For Li2NbBiO6 (P4/m) we seek the pressure that brings its volume per atom to 11.401 Å³, allowing a tolerance of 0.050 Å³. The calculations are run with r2SCAN+SOC in the unnamed code. We are restricted to the settings 0, 4, 8 and 16 GPa, since runs are possible at these and at no others.

Starting at 0 GPa, the result is 12.021 Å³. As the current value is too high and pressure lowers the volume per atom, the search moves to 8 GPa. This gives 11.427 Å³. This is within the tolerance, so the search stops here.